# Finding a target elastic constant C44 among crystals of three elements

Among 17 crystals of three elements, one with an elastic constant C44 of 285.36 GPa ± 6.00 GPa is to be found. PBEsol calculations in VASP are made for one candidate at a time. Values of volume per atom, known for each candidate from previous calculations, are summarised in the following table.

| candidate | structure | volume per atom (Å³) |
|---|---|---|
| Al2CuPt | P-6m2 | 14.21 |
| CaZn2O3 | I-4m2 | 13.40 |
| Ti2PtMo | Heusler | 14.97 |
| Sr6TiO8 | Fm-3m | 16.56 |
| NbMoN2 | P-3m1 | 10.18 |
| K2SnBr6 | Fm-3m | 32.40 |
| CsSrBr3 | cubic perovskite | 41.14 |
| KMgP | P4/nmm | 24.52 |
| Mg2PCl | R3m | 24.80 |
| Na2CdPb | F-43m | 24.83 |
| CdCS3 | R-3c | 19.59 |
| SrCa2Sb2 | P-3m1 | 35.20 |
| K4Br3Cl | Im-3m | 29.48 |
| BaSr2O3 | P-3m1 | 18.11 |
| Al3Ni4Pt | Im-3m | 12.06 |
| Cd2HgSe3 | P3m1 | 28.51 |
| In4SbP3 | I-42m | 27.46 |

Earlier results for crystals of three elements show that those with a larger volume per atom mostly have a lower elastic constant C44. This was used to guide the choice of candidates. The search is started with In4SbP3. Its elastic constant C44 is found to be 37.76 GPa. With the result below the target, NbMoN2 is calculated next, as its volume per atom of 10.18 Å³ is smaller. This yields 284.35 GPa. This crystal matches the target of 285.36 GPa within the tolerance and is taken as the result of the search.